Which of the crystals of space group P31m that contain oxygen has the wanted band gap

There are 14 crystals of space group P31m that contain oxygen to choose from. We look for one with a band gap of 2.879 eV, within 0.100 eV, calculating one candidate at a time with PBE in VASP.

The table below lists the formation energy of each candidate, as known from earlier calculations.

| candidate | formation energy (eV/atom) |
|---|---|
| Li4Se6CO | -0.387 |
| MgZn5O6 | -1.645 |
| Mg5ZnO6 | -2.460 |
| Cs3As5O9 | -1.462 |
| Na2SO | -1.016 |
| Li4CS6O | -0.454 |
| Zn5BeO6 | -1.628 |
| Zn5CdO6 | -1.359 |
| Tl3As5O9 | -1.105 |
| Li3Al2GaO6 | -2.287 |
| Rb3As5O9 | -1.448 |
| ZnBe5O6 | -2.498 |
| Lu2YBi3O9 | -2.338 |
| Li3AlGa2O6 | -2.071 |

Among crystals of space group P31m that contain oxygen, a higher formation energy has in earlier results mostly gone together with a smaller band gap. The search draws on this tendency.

The search starts with MgZn5O6. The result is 1.124 eV. This is too low, so a crystal with a lower formation energy comes next. It is Mg5ZnO6, with a formation energy of -2.460 eV/atom, and it gives 2.926 eV. With this result the target is met within the tolerance. This crystal is the answer, and the search took two runs.